This experiment determines, with PBEsol in VASP, the biaxial strain in the (100) plane at which ScAlN2 (Pna2_1) has a band gap within 0.020 eV of 2.471 eV. Only the settings -2.25, -1.5, -0.75 and 0 % are available for the calculations.

An initial run at 0 % returns 2.624 eV. The first run used an end setting of the range and its result was too high, so only settings on one side remain. The next is -0.75 %, which gives 2.517 eV.

The change was in the right sense but too small. A run further along, at -1.5 %, yields 2.394 eV. No setting meets the tolerance. The target of 2.471 eV lies between the results for the neighbouring settings -1.5 % and -0.75 %, but neither result is close enough. The nearer is -0.75 %, with 2.517 eV. A straight line between the two results reaches the target at about -1.03 %.